# The band gap of MgI2 (fluorite) as a function of the volume per atom

For MgI2 (fluorite), the band gap depends on the volume per atom. The aim is a band gap of 0.52 eV, within 0.01 eV. We calculate it with PBE in the unnamed code. Calculations are available only at the following settings: 33.415, 34.481, 35.317, 35.548, 36.614 and 37.681 Å³.

The first setting is 34.481 Å³. It gives 0.65 eV. The value is too high, but one run gives no direction. A further run at 33.415 Å³ is needed. It yields 0.72 eV. A straight line through the last two runs reaches the target at about 36.46 Å³. The nearest available setting is 36.614 Å³. It gives 0.54 eV. The last step went the right way, but not far enough. The next run is at 37.681 Å³, further on. It gives 0.49 eV. No available setting meets the target. The results for 36.614 Å³ and 37.681 Å³ enclose 0.52 eV, yet both fall outside the tolerance. Of these, 36.614 Å³ comes nearest, with 0.54 eV. Linear interpolation places the target at about 37.04 Å³.